# ZnS (zinc blende): finding the shear strain between [001] and [110] that gives the wanted mean nearest-neighbour distance

For ZnS (zinc blende), which shear strain between [001] and [110] gives a mean nearest-neighbour distance of 2.3211 Å? A result within 0.0006 Å counts. We find out with PBE+D4 in CP2K. The calculations can be done at 0, +1.2, +2.4 and +3.6 %. No other settings are available.

We start at 0 %. The result is 2.3336 Å. The first run sat at one end of the settings, and the value was too high. There is nowhere to go but the other way. So the next run uses +1.2 %, which gives 2.3283 Å.

A straight line through the last two points meets the target at roughly +2.8 %. So we try +2.4 % next. The result is 2.3245 Å. Draw a straight line through the last two results. It hits the target near +3.5 %. We run at +3.6 %, the closest setting we have, and get 2.3210 Å. That is within the tolerance, so the search stops here.